# Finding the biaxial strain in the (111) plane that gives MgO (rock salt) a chosen band gap

Here we look for the biaxial strain in the (111) plane at which the band gap of MgO (rock salt) equals 4.417 eV, within 0.040 eV, based on RPBE calculations in SIESTA 5.4.2. Runs are available only at the following settings: -2.4, -1.2, 0, +1.2 and +2.4 %.

The search starts at 0 %, which gives 4.121 eV.

Too low so far. To find out which way to move, a second run is done at -2.4 %, with a result of 4.411 eV.

This is close enough to 4.417 eV, so no further runs are needed.